This section finds the biaxial strain in the (0001) plane that gives InSe (P-6m2) a minimum direct gap of 0.861 eV. The tolerance is 0.020 eV. r2SCAN calculations in GPAW are used. All structures had first been relaxed using PBE+D3(BJ). The choice of setting is limited to -2.4, -1.6, -0.8 and 0 %.

A first calculation at 0 % yields 0.693 eV.

The first run used a setting at one end of the range. Its result was too low. Only settings on one side remain, so the next run uses -1.6 %. It gives 1.000 eV.

A linear estimate from the last two runs puts the target near -0.88 %. We run at -0.8 %, the closest setting, and get 0.848 eV.

That is close enough to 0.861 eV. No further runs are needed.